At which biaxial strain in the (001) plane does the mean nearest-neighbour distance of Si7Ge (P-43m) reach 2.341 Å, within 0.001 Å? Calculations with LDA in GPAW answer this. The calculations can be done at -2.25, -1.5, -0.75 and 0 % only.

The first run, at 0 %, gives 2.348 Å.

A value that is too high calls for a change of setting. Since stretching a crystal usually moves its atoms apart, the change went toward -0.75 %. This gave 2.341 Å. The result lies within the tolerance. No further runs are needed.